Which strain along [110] under uniaxial stress gives TiAl3 (I4/mmm) a transverse strain of 0.09 %? The tolerance is 0.02 %. Runs with PBEsol in VASP settle this. Runs are available only at the following settings: -2, -1, +1 and +2 %.

Run one is at +2 %. It gives -0.21 %. The result up to now is too low. The relevant fact is that a crystal that is stretched in one direction usually shrinks across it. This points toward -1 %. At -1 % the value is 0.08 %. This is close enough to the target. No further runs are needed.